### Finding the pressure that gives Ca2ZrTiO6 (P4/mmm) a chosen band gap

For Ca2ZrTiO6 (P4/mmm), I searched for the pressure that gives a band gap of 1.74 eV within 0.01 eV, using calculations with PBE in SIESTA. I could only run the calculations at 0, 3, 6 and 9 GPa.

I began with a run at 6 GPa, which gave 1.70 eV. The value was below the target, but with only one run I did not know in which direction to change the setting. I therefore tried 3 GPa next and got 1.64 eV. The straight line through the two most recent points meets the target at about 8.0 GPa, so I chose 9 GPa as the nearest possible setting. This gave 1.74 eV. Because this result is within the tolerance of the target, I did not need any further runs.